This section searches 11 crystals of two elements for one with a volume per atom of 23.05 Å³ to within 0.70 Å³, calculating the volume per atom of each candidate in turn with PBE+D3(BJ) in the unnamed code. Candidates and their known mean atomic mass:

| candidate | structure | mean atomic mass (u) |
|---|---|---|
| SiC3 | Pmm2 | 16 |
| SnS2 | Fd-3m | 61 |
| Te11Se | C2 | 124 |
| HfSe2 | P6_3/mmc | 112 |
| Bi4Te3 | R-3m | 174 |
| PF5 | I4/m | 21 |
| SnF4 | I4/mmm | 39 |
| ReTe2 | Pnma | 147 |
| WSe3 | P4/ncc | 105 |
| ZrO2 | CdI2 type | 41 |
| CdCl2 | CdI2 type | 61 |

In earlier results for crystals of two elements, mean atomic mass and volume per atom mostly rise together, with a higher mean atomic mass corresponding to a larger volume per atom. Candidates are chosen accordingly.

Run 1: ReTe2, volume per atom 24.19 Å³. The result is too high. Te11Se, with a lower mean atomic mass of 124 u, follows and gives 31.51 Å³. With Te11Se the result moved away from the target. The dependence on mean atomic mass is only approximate, and further candidates are tried. Since the result exceeds the target, the search turns to SnS2, whose mean atomic mass is lower, at 61 u. Its result is 23.15 Å³. This is within the tolerance of the target, so this crystal is the one sought.